Which of the films that contain sulfur has the wanted work function

This entry searches 9 films that contain sulfur for one whose work function is 5.12 eV to within 0.04 eV. Candidates are calculated one after another with PBEsol, using GPAW 26.7.0. Values of the mean nearest-neighbour distance from earlier calculations are available for all candidates and are shown below.

| candidate | crystal structure | film | mean nearest-neighbour distance (Å) |
|---|---|---|---|
| Ti2FeS4(001) | C2/m | 5.1 Å | 2.2430 |
| MnTeS(100) | Pca2_1 | 5.9 Å | 2.3520 |
| Sn2PbS3(11-20) | P-3m1 | 6.1 Å | 2.7033 |
| PdSeS(100) | Pca2_1 | 11.4 Å | 2.2707 |
| ReTeS(001) | F-43m | 5.0 Å | 2.4402 |
| CuSbS2(100) | Pmn2_1 | 3.9 Å | 2.3447 |
| V5S2O8(100) | – | 11 Å, S at the surface | 1.9014 |
| MoCS(010) | Cmc2_1 | 20.2 Å | 1.8693 |
| Y2ScS3(001) | – | 8 Å, Y at the surface | 2.5638 |

For films that contain sulfur, earlier calculations indicate that where the mean nearest-neighbour distance is larger, the work function is mostly smaller. This trend steers the search.

The first candidate is ReTeS(001), with a calculated work function of 4.81 eV.

To bring the result up, a crystal with a smaller mean nearest-neighbour distance is needed, and CuSbS2(100), with a mean nearest-neighbour distance of 2.3447 Å, gives 4.43 eV.

The result for CuSbS2(100) moved away from the target, against the rule of thumb, so the mean nearest-neighbour distance is clearly not all that counts. The search continues nonetheless. As the result is too low, the search moves to a smaller mean nearest-neighbour distance and takes Ti2FeS4(001) (2.2430 Å), which comes out at 5.14 eV.

With this the result falls inside the tolerance, which identifies the crystal that was looked for.